Which of 10 crystals that contain scandium has an elastic constant C44 of 95 GPa, to within 6 GPa? To answer this, the elastic constant C44 is calculated for one candidate at a time, with PET-MAD-S 1.6 in UPET.

For each candidate, the volume per atom is already known from previous calculations. These values are collected below.

```
candidate  structure  volume per atom (Å³)
Sc2O3           R-3c                 11.66
ScH2F         P4/mmm                 15.26
ScIrAs         P-62m                 16.39
ScAlAs2        P-4m2                 25.65
ScAl2GaN4       R-3m                  9.25
Sc2AlN3       P4/mmm                 10.40
ScAgS2         I-42d                 24.19
ScGaAu        P6_3mc                 18.46
Sc2AlGaN4        R3m                 10.03
Sc4Te2Se        R-3m                 24.51
```

Earlier results for crystals that contain scandium show that those with a larger volume per atom mostly have a lower elastic constant C44. This guides the choice of the next candidate.

First, ScGaAu is calculated, giving 46 GPa.

The result is below the target. We therefore move to a smaller volume per atom and take ScH2F (15.26 Å³), which gives 16 GPa.

This goes against the rule of thumb: ScH2F lies further from the target than before. Volume per atom is therefore not all that matters, and we carry on. Since the value falls short of the target, the next candidate should have a smaller volume per atom. This is ScAl2GaN4, at 9.25 Å³, which yields 150 GPa.

From the last two results, a straight line suggests a volume per atom of about 11.72 Å³. The remaining candidate closest to this is Sc2O3 (11.66 Å³), giving 93 GPa.

This is the crystal that was sought, so the search stops after four runs.